The question: at which strain along [100] under uniaxial stress does the transverse strain of HfTi2C3 (C2/m) reach -0.36 %, within 0.04 %? We answer it with PET-MAD-S 1.6 calculations in UPET. Runs are possible only at -2, -1, +1 and +2 %.

The first run is at +1 %. It gives -0.19 %. The current result is too high. We know that a crystal that is stretched in one direction usually shrinks across it. So we move to +2 %. The result there is -0.38 %. This meets the target of -0.36 %. The search took two runs.